At which strain along [010] under uniaxial stress does the volume per atom of ScGa2PO7 (Cm) come to 11.36 Å³, within 0.01 Å³? This is answered by LDA calculations carried out in VASP 6.6.1. Runs are restricted to -1.5, -0.75, 0, +0.75 and +1.5 %, and no other settings can be used.

The first run, at 0 %, gives 11.41 Å³. It is known that stretching a crystal usually gives it more volume. With the current value too high, -0.75 % was therefore chosen next, and 11.36 Å³ was obtained. The target of 11.36 Å³ is thus met within the tolerance, and the search is concluded after two runs.